# Dependence of the density of SnPbSeS (R3m) on biaxial strain in the (0001) plane

For SnPbSeS (R3m), the biaxial strain in the (0001) plane that gives a density of 7.008 g/cm³ within 0.010 g/cm³ is determined with LDA, using SIESTA. Only the settings -1.6, -0.8, 0, +0.8 and +1.6 % are available for runs.

The first run, at 0 %, gives 7.064 g/cm³. The value obtained so far is too high. Since stretching a crystal usually lowers its density, +1.6 % was run next, and 6.966 g/cm³ was obtained. By linear estimate, the target should be reached at about +0.91 %. The next run is therefore made at +0.8 %, which gives 7.014 g/cm³. This lies within the tolerance of the target, and the search is stopped here.